Search among crystals of space group Cm for a target effective hole mass

Among 12 crystals of space group Cm, one with an effective hole mass of 0.8 mₑ is sought. The tolerance is 0.1 mₑ. Candidates are calculated one after another with PBEsol in GPAW. These calculations start from structures relaxed with PBE. The table shows the band gap for each candidate. These values were obtained in earlier calculations.

```
candidate      band gap (eV)
In2TeS                   0.8
Zn3Be3Se2S4              2.7
KZrTiBiO6                3.0
Al3InO6                  2.4
ScAlN2                   2.8
Al4GaIn3As2P6            1.0
Ge6SnTe6Se               0.4
Tl3AsSeS2                1.0
Al2Ga2AsP3               1.3
Al2Ga4As3P3              0.9
Al3Ga2Sb2As3             0.4
Y2HfTiO7                 4.3
```

Among crystals of space group Cm, a larger band gap mostly goes with a larger effective hole mass. The search uses this to pick candidates.

The first candidate is ScAlN2. Its effective hole mass comes out as 1.4 mₑ. The value is above the target. The next candidate should have a smaller band gap. Al3InO6 has 2.4 eV, and it gives 5.6 mₑ. Al3InO6 does not follow the rule of thumb. Its result lies further from the target. Clearly the band gap is not the whole story, and the search continues. With the result above the target, Al3Ga2Sb2As3 is selected next for its smaller band gap of 0.4 eV. This yields 0.1 mₑ. A straight line through the last two results puts the target at a band gap of about 0.7 eV. Among the remaining candidates, In2TeS comes nearest, at 0.8 eV. It gives 0.8 mₑ. The tolerance is met. The search ends after four runs.